The task is to find the pressure at which Ba2ZrTaO6 (P4/mmm) has a lattice parameter c of 8.172 Å, to within 0.005 Å, using calculations with PBEsol in SIESTA. The calculations in this exercise can only be run at the following settings: 0, 2.5, 5 and 7.5 GPa.

Our first run is at 0 GPa, and it comes out at 8.275 Å. Our current result is too high, and we know that pressure usually shortens the lattice parameters. This tells us which side of the range to search, and the next run, with 2.5 GPa, gives 8.237 Å. A linear estimate from the last two runs puts the target at roughly 6.8 GPa. The nearest setting available is 7.5 GPa, which gives 8.169 Å. This result is within the tolerance, which completes the search.